Which of the crystals that contain zirconium has the required longitudinal speed of sound?

Among 12 crystals that contain zirconium, which one has a longitudinal speed of sound equal to 6.4 km/s, to within 0.1 km/s? We answer this by calculating the longitudinal speed of sound of candidates in turn, using EAM in LAMMPS 22 Jul 2025. The following table lists the mean nearest-neighbour distance of the candidates, as found in earlier calculations.

| candidate | mean nearest-neighbour distance (Å) |
|---|---|
| ZrCu2Pd (P4/mmm) | 2.6881 |
| ZrAg (R-3m) | 3.0668 |
| ZrAlFe4 (Pmma) | 2.5673 |
| Zr2FeAu3 (R-3m) | 2.8168 |
| ZrAg5 (F-43m) | 2.8395 |
| Zr2FePd3 (R-3m) | 2.7466 |
| ZrFe2 (cubic Laves) | 2.5790 |
| Zr2TiAl (P4/mmm) | 3.0438 |
| Zr2CuPt (P4/mmm) | 2.8250 |
| Zr2FeCu3 (R-3m) | 2.5935 |
| ZrNi3 (Cu3Au type) | 2.6269 |
| ZrCo2 (cubic Laves) | 2.5917 |

Earlier results for crystals that contain zirconium show that those with a larger mean nearest-neighbour distance mostly have a lower longitudinal speed of sound. We use this to guide the choice.

The search opens with Zr2FeAu3, which gives 4.2 km/s.

The target has not been reached, and so the next choice is ZrAlFe4, with a smaller mean nearest-neighbour distance (2.5673 Å). This gives 6.4 km/s.

This crystal is therefore the one we wanted, found after two runs.